Exercise: at which biaxial strain in the (001) plane does the mean nearest-neighbour distance of LaCuSeO (P4/nmm) reach 2.4258 Å, within 0.0009 Å? We answer this with calculations using PBEsol in VASP 6.6.1. The runs can be done at 0, +1, +2 and +3 %. No other settings are possible.

At 0 %, the first calculation gives 2.4198 Å. The value so far is too low. We know that stretching a crystal usually moves its atoms apart. So the next setting is +1 %, on the side this points to. It gives 2.4260 Å. That is within the tolerance, and no further run is needed. The exact target of 2.4258 Å would lie at about +0.97 %, by interpolation between the runs.